Tuning the minimum direct gap of WMoO6 (P2_1) through the strain along [010] under uniaxial stress

The task was to set the strain along [010] under uniaxial stress so that WMoO6 (P2_1) had a minimum direct gap of 1.474 eV, within 0.005 eV. Calculations with PBEsol in GPAW answered it. The available settings were -2.25, -1.5, -0.75 and 0 %. No others could be used.

At 0 %, the first run gave 1.375 eV.

The first run had used the setting at one end of the range. Its result was too low. Only settings on one side were left. The next was -1.5 %. It gave 1.473 eV. That fell within the tolerance. No further run was needed.